## Which of the crystals of space group P-3m1 that contain oxygen has the wanted elastic constant C12

The task is to find, among 11 crystals of space group P-3m1 that contain oxygen, one with an elastic constant C12 of 117 GPa, to within 3 GPa. Each candidate is calculated separately with MACE-MPA-0+D3(BJ) in MACE. Values of the formation energy for all candidates, known from earlier calculations, are given here.

```
candidate,formation energy (eV/atom)
Al2CdSnO6,-2.2423
MgH2O2,-1.9501
K3TaSb2O9,-2.1706
LaIn2PO6,-1.8092
BaSr2ZrTi2O9,-3.3813
LaIn2SbO6,-2.1032
Mg3H4O5,-2.1060
AlInCu2O4,-1.6534
Cd3H4O5,-1.2059
Sr3ZrTi2O9,-3.3980
Ce2TiO6,-3.3923
```

Within crystals of space group P-3m1 that contain oxygen, the elastic constant C12 has mostly been lower where the formation energy is higher, according to earlier results. This rule, limited to crystals of space group P-3m1 that contain oxygen, steers the choice of candidates.

1. The first candidate is LaIn2SbO6, with an elastic constant C12 of 99 GPa.
2. That is too low, so the next candidate has a lower formation energy: Al2CdSnO6, with -2.2423 eV/atom. It gives 118 GPa.

With this result the search is complete, and this is the crystal that was looked for.